# Finding a crystal with a given transverse speed of sound among crystals that contain zirconium

We search 10 crystals that contain zirconium for one with a transverse speed of sound of 3.181 km/s. A deviation of up to 0.070 km/s is accepted. Each candidate is calculated in turn with r2SCAN in the unnamed code.

The table below gives the volume per atom for each candidate. These values come from earlier calculations.

```
candidate            volume per atom (Å³)
Zr3RuN4 (I4/mmm)                    11.59
ZrTaC2 (P4/mmm)                     11.97
Zr4NiPd3Sn4 (P-43m)                 20.84
Zr2HfAlN (Cmcm)                     17.22
ZrSe (NiAs type)                    19.99
Zr2TeSe (Amm2)                      22.14
ZrHf2SnO8 (Cm)                      14.04
Zr3InN4 (Pm-3m)                     12.36
Zr2AlC (P6_3/mmc)                   17.40
ZrTiC2 (I4_1/amd)                   11.68
```

We use a rule from earlier results for crystals that contain zirconium. In these crystals, the transverse speed of sound mostly falls as the volume per atom rises. So a larger volume per atom points to a lower transverse speed of sound. ZrTiC2 is the first candidate. It gives a transverse speed of sound of 5.431 km/s. The value lies above the target. So the next candidate should have a larger volume per atom. We take Zr4NiPd3Sn4, whose volume per atom is 20.84 Å³. The result is 2.852 km/s. A linear estimate from the last two results points to a volume per atom of about 19.67 Å³. The closest remaining candidate is ZrSe, with 19.99 Å³. Its result is 3.186 km/s. This is within the tolerance of the target. This crystal is the one we were looking for.